Screening films that contain germanium by ionisation energy

The target is an ionisation energy of 4.98 eV, with a tolerance of 0.10 eV. There are 14 films that contain germanium to choose from. Each ionisation energy comes from a PBE calculation in GPAW 26.7.0. Previously calculated values of the mean nearest-neighbour distance are shown below. Each row is one candidate.

```
candidate,crystal structure,film,mean nearest-neighbour distance (Å)
Ge5Te4S(010),Cm,6.2 Å,2.61
SiGeO4(001),P2_1,14.3 Å,1.67
ZnGeO3(11-20),R-3,5.0 Å,1.88
Si3GeC4(010),Cm,5.7 Å,1.72
Sc2GeTe2Se2(100),Imm2,5.7 Å,2.63
Si3Ge3SnC(010),Cm,7.6 Å,2.19
Ge6Sb2N4O3(110),–,"9 Å, Sb at the surface",1.93
In2Ge2O7(110),C2/m,10.6 Å,1.86
BeGeAs2(11-20),R3m,9.7 Å,2.29
GeSnO4(001),P2/c,10.1 Å,1.91
Ge5SnC2(11-20),–,"7 Å, Sn at the surface",2.12
MgGeN2(11-20),P3m1,4.9 Å,1.87
HfGeO4(100),Cmmm,6.6 Å,1.91
ZrGeO4(001),I4_1/a,5.3 Å,1.86
```

The choice of candidate relies on earlier results for films that contain germanium. In those results, the ionisation energy is mostly lower where the mean nearest-neighbour distance is larger. First, GeSnO4(001) is calculated. It gives 7.37 eV. The value is too high. The next crystal, Ge5Te4S(010), has a larger mean nearest-neighbour distance of 2.61 Å. The result is 4.97 eV. The result is within the tolerance of the target. This crystal is the answer, found after two runs.